We ask at which biaxial strain in the (111) plane the volume per atom of Na2Se (antifluorite) reaches 24.87 Å³, within 0.03 Å³. We answer this with PBE+D3(BJ) calculations in VASP 6.6.1. Calculations are available only at -0.5, 0, +0.5 and +1 %.

We start at +0.5 %. This gives 25.20 Å³. The current result is too high. It is known that stretching a crystal usually gives it more volume. This points to 0 %, which yields 25.04 Å³.

Fitting a straight line to the last two points gives roughly -0.53 %. The nearest setting we can use is -0.5 %. It returns 24.87 Å³. The result 24.87 Å³ at -0.5 % lies within the tolerance. The search ends after three runs.